To find the pressure at which CaO (rock salt) attains a mean nearest-neighbour distance of 2.3247 Å, within 0.0050 Å, we performed a series of PBEsol calculations with Quantum ESPRESSO 7.5. Since runs are possible only at 0, 5, 10, 15 and 20 GPa, the answer is restricted to these values.

At 0 GPa, the initial run gives 2.3841 Å. It is known that pressure usually brings the atoms closer together. As the current result was too high, this pointed to 5 GPa as the next setting, and the run there gave 2.3530 Å. The straight line defined by the last two results crosses the target at approximately 9.5 GPa, so the next run was made at 10 GPa, the nearest available setting. It yields 2.3264 Å. This value lies within the tolerance, so the search was complete after three runs.

The runs described above are summarized in the following table in the sequence in which they were made.

| pressure (GPa) | mean nearest-neighbour distance (Å) |
|---|---|
| 0 | 2.3841 |
| 5 | 2.3530 |
| 10 | 2.3264 |